The question is which biaxial strain in the (100) plane brings the strain normal to the plane of Cu3PSe4 (Pmn2_1) to 0.5 % within 0.1 %. I calculate this with PBEsol in VASP. My calculations cover -1, -0.5, +0.5 and +1 % and nothing else.

My first run is at +1 % and yields -0.9 %. Because a crystal that is stretched in a plane usually gets thinner across it and the current value is too low, the next setting to try is +0.5 %. It gives -0.4 %. A straight line through the last two runs reaches the target at about -0.40 %. The nearest available setting is -0.5 %, which gives 0.5 %. The run at -0.5 % gives 0.5 % and meets the target of 0.5 %, after three runs in all.

I collect the runs from this section in the following table, in chronological order.

\begin{tabular}{lr}
\hline
strain (\%) & normal strain (\%) \\
\hline
1 & -0.9 \\
0.5 & -0.4 \\
-0.5 & 0.5 \\
\hline
\end{tabular}